For W (bcc), we look for the share of W replaced by Ag at which the density comes to 16.78 g/cm³, allowing a deviation of 0.30 g/cm³. Each run uses SevenNet-0 in SevenNet 0.13.0. Calculations are available only at the following settings: 0, 25, 50 and 75 %.

A first calculation at 0 % returns 18.81 g/cm³.

Here the first result is too high, and it came from an extreme setting. That leaves settings on one side only. Taking 50 % next, we obtain 14.29 g/cm³.

Fitting a straight line to the last two results puts the target at roughly 22 %. Running at 25 %, the nearest setting, gives 16.60 g/cm³.

Since this result is within the tolerance of the target, no further run is needed.